Goal: find the biaxial strain in its plane at which the mean nearest-neighbour distance of TiWTeSe3 (single layer) equals 2.595 Å to within 0.001 Å. Method: PET-OMat-S calculations in UPET 0.3.1. For this question, the set of allowed settings is fixed: -1.5, -0.75, 0, +0.75 and +1.5 %.

Starting at +0.75 %, the calculation gives 2.591 Å.

At this point the result is too low. It is known that stretching a crystal usually moves its atoms apart. Applying this, the next setting is +1.5 %, and the run gives 2.595 Å. This result is within the tolerance, and the search ends after two runs.